We look for the biaxial strain in the (001) plane that brings the mean nearest-neighbour distance of ZnSe (zinc blende) to 2.461 Å (tolerance 0.001 Å), using Stillinger-Weber in LAMMPS 22 Jul 2025. Runs are possible only at 0, +0.8, +1.6 and +2.4 %.

At 0 %, the first result is 2.455 Å.

Because stretching a crystal usually moves its atoms apart, a value that is too low calls for a step toward +0.8 %. That run yields 2.461 Å. With this result inside the tolerance, the search ends. It takes two runs in all.